## Finding the biaxial strain in the (11-20) plane at which Au (hcp) reaches a target strain normal to the plane

The strain normal to the plane of Au (hcp) is to be brought to 2.414 %, within 0.300 %. The required biaxial strain in the (11-20) plane is found by runs with PBE, done in VASP. Runs are possible only at -1.6, -0.8, +0.8 and +1.6 %.

The first run is made at -0.8 %. It gives 1.510 %. The present value is too low. The side to search is set by a known relation: a crystal that is stretched in a plane usually gets thinner across it. Accordingly -1.6 % is used. It yields 2.603 %. With this, the tolerance is met after two runs. No further runs are made. An interpolation between the runs places exactly 2.414 % at about -1.462 %.